I want the biaxial strain in the (001) plane at which WS3 (ReO3 type) has a maximum zone-centre phonon frequency without LO shift of 390.1 cm⁻¹, to within 0.5 cm⁻¹. To find it, I run PBEsol calculations in Quantum ESPRESSO 7.5. For the calculations, I am limited to 0, +1.5, +3 and +4.5 %.

A first run at +3 % yields 387.2 cm⁻¹. Too low. I need a second run to see which way to move, and at 0 % I obtain 380.7 cm⁻¹.

The straight line through the last two runs crosses the target at about +4.3 %. I therefore calculate at +4.5 %, the nearest setting, which yields 390.2 cm⁻¹. This is within the tolerance, so the search ends here after three runs.